Fe2CoNi (I-4m2): which strain along [110] under uniaxial stress gives a uniaxial stress of -3.70 GPa, to within 0.60 GPa? Calculations with PBEsol in VASP should answer this. Possible settings for the runs: -2.4, -1.2, +1.2 and +2.4 % only.

At +1.2 % the result is 2.97 GPa.

The result is too high, and more stretching needs more tensile stress. Moved to -1.2 % accordingly, which gives -3.45 GPa. This is close enough to -3.70 GPa, so the search ends here, after two runs.